### Which thickness of a film with (110) faces brings AlRh (CsCl type) to the target surface energy?

Here we search for the thickness of a film with (110) faces at which the surface energy of AlRh (CsCl type) equals 1.78 J/m² to within 0.01 J/m², using PBE in the unnamed code. The workflow supports runs at 4.2, 8.5, 12.7 and 17 Å and at no other settings.

We start at 4.2 Å, which gives 1.95 J/m². A first run at the outermost setting gave a value that was too high. The only way to go from there is toward the other end, so we tried 8.5 Å next and got 1.82 J/m².

The last step went the right way but not far enough, so we go further, to 12.7 Å. That gives 1.78 J/m². With that, the result is within the tolerance and the search is done.

For reference, here are all the runs described above, in the order we made them.

| thickness (Å) | surface energy (J/m²) |
|---|---|
| 4.2 | 1.95 |
| 8.5 | 1.82 |
| 12.7 | 1.78 |